Finding a crystal with a chosen Debye temperature among crystals of space group Cmmm

The goal is a Debye temperature of 295.6 K, within 10.0 K, found among 10 crystals of space group Cmmm. The Debye temperature of each candidate is calculated in turn with PBE in VASP.

We have the mean nearest-neighbour distance for all candidates from earlier calculations. They are listed here.

```
candidate  mean nearest-neighbour distance (Å)
YSc2AlN4                                 2.216
ZrHf3N4                                  2.259
Hf2AlGa                                  2.959
Nb4CN3                                   2.189
Ti2AlGa                                  2.806
Al4RuMo                                  2.646
GeSn3O8                                  1.996
NbSi                                     2.599
ScTaO4                                   2.013
TaVO4                                    2.003
```

Among crystals of space group Cmmm, a larger mean nearest-neighbour distance has mostly gone with a lower Debye temperature in earlier results. That guides the choice here.

Candidate one is Al4RuMo, which gives 365.6 K.

That is too high, so next is a crystal with a larger mean nearest-neighbour distance. This is Ti2AlGa, at 2.806 Å, and it gives 494.0 K.

Ti2AlGa went the wrong way, which shows that the mean nearest-neighbour distance alone does not settle it. Since the result is too high, we turn to Hf2AlGa, which has a larger mean nearest-neighbour distance (2.959 Å). It gives 301.3 K.

That fits the target of 295.6 K. The crystal is found after three runs.